## Screening films that contain selenium by ionisation energy

Target: ionisation energy of 5.043 eV, tolerance 0.050 eV, among 11 films that contain selenium. Ionisation energy is computed per candidate, using optB86b-vdW in VASP. Geometry came from a prior PBEsol relaxation. Earlier calculations supply band gap for all candidates, listed below.

| candidate | crystal structure | film | band gap (eV) |
|---|---|---|---|
| ZnCd4Se2S3(100) | Imm2 | 4.1 Å | 2.08 |
| GeSe2(110) | I-42d | 10.2 Å | 1.39 |
| Sn2SeS(11-20) | R-3m | 8.3 Å | 0.75 |
| LiAsSe2(110) | C2/m | 5.4 Å | 0.43 |
| Pb5TeSe4(100) | C2/m | 6.3 Å | 0.50 |
| Mg2SeS(010) | Pmmn | 21.3 Å | 1.97 |
| Cd2SeS(11-20) | P3m1 | 8.4 Å | 1.70 |
| CdPbSeS(11-20) | R3m | 8.2 Å | 1.23 |
| Sr2SeO3(100) | – | 10 Å, Se at the surface | 1.34 |
| Ga2Se3(010) | Cc | 17.5 Å | 1.24 |
| ZnCdSeS(11-20) | R3m | 12.0 Å | 1.43 |

Earlier results for films that contain selenium show that a larger band gap mostly comes with a higher ionisation energy. This guides the choice of candidate. Ga2Se3(010) is run first and gives 5.474 eV. Result too high. Next candidate Pb5TeSe4(100), band gap 0.50 eV, smaller than before. Result 4.725 eV. The last two points, joined by a straight line, reach the target at band gap ≈ 0.81 eV. Next Sn2SeS(11-20) (0.75 eV): 4.681 eV. Against expectation, Sn2SeS(11-20) lands further from the target. So band gap is not the only factor. Result too low. Next candidate CdPbSeS(11-20), band gap 1.23 eV, larger than before. Result 5.016 eV. Match found after four runs: this is the crystal that was sought.